## Search among crystals that contain zirconium by formation energy

Among 12 crystals that contain zirconium, the aim is a formation energy of −0.4614 eV/atom within 0.1000 eV/atom. Candidates are calculated one after another with PBEsol in VASP 6.6.1. From earlier calculations, the mean nearest-neighbour distance of every candidate is already known, as listed below.

```
candidate,structure,mean nearest-neighbour distance (Å)
Zr3Cu2Pd2Si2,Amm2,2.5202
Zr2SnPb3O9,Cm,2.1117
ScZrHf2,Pmm2,3.1000
SrCaZrMnO6,Pmmm,2.0792
Sr4Zr3HfO12,P4/m,2.1786
ZrTi6TaSi8,Pmm2,2.6138
Ba4Zr2HfTiO12,I4mm,2.2033
ZrAuPb2,P4/nmm,3.0229
ZrHf2SnO8,Pmmm,2.0756
Zr3Sn,Pm-3n,2.8670
ZrTi2Pb3O9,Cm,2.0154
ZrAlPd,Imma,2.7230
```

Among crystals that contain zirconium, a larger mean nearest-neighbour distance has mostly gone with a higher formation energy in earlier results, and the search uses this as a guide.

1. Starting with ScZrHf2, the calculation gives −0.0109 eV/atom.
2. For Zr3Sn, chosen for its smaller mean nearest-neighbour distance of 2.8670 Å after a result that was too high, the calculation gives −0.4254 eV/atom.

With this crystal found, the search is complete after two runs.